## Matching a wanted band gap within crystals that contain silicon

We search 13 crystals that contain silicon for a band gap of 3.07 eV, within 0.20 eV, calculating one candidate at a time with PBE+D3 in CP2K. Before these calculations, the crystal structures had been relaxed with r2SCAN. The table below gives the known mean atomic mass of every candidate.

| candidate | structure | mean atomic mass (u) |
|---|---|---|
| SnSiO4 | Pnc2 | 35 |
| Si6GeC5 | P31m | 25 |
| SiGeO4 | P2_1/c | 27 |
| SiO2 | Pbcn | 20 |
| SiO2 | P6_422 | 20 |
| SiSn3O8 | P2 | 43 |
| Si2GeSn | R3m | 62 |
| NaAlSi2O6 | C2/c | 20 |
| CdSi2SnO7 | C2 | 36 |
| SiGeO4 | P2_1 | 27 |
| SiO2 | P3_221 | 20 |
| Zn2SiSnN4 | Pc | 42 |
| CdSiGeSnO7 | P1 | 40 |

For crystals that contain silicon, previous calculations show a trend: as the mean atomic mass rises, the band gap mostly falls. A higher mean atomic mass therefore suggests a smaller band gap.

Starting with Zn2SiSnN4, we obtain a band gap of 1.72 eV. This is too low, so a crystal with a lower mean atomic mass is next: SnSiO4, with 35 u. It gives 2.51 eV. Too low. The next candidate should have a lower mean atomic mass, so we take SiGeO4 (P2_1/c) (27 u). Its result is 2.98 eV. Its value matches the target of 3.07 eV within the tolerance, so this is the crystal the search looked for.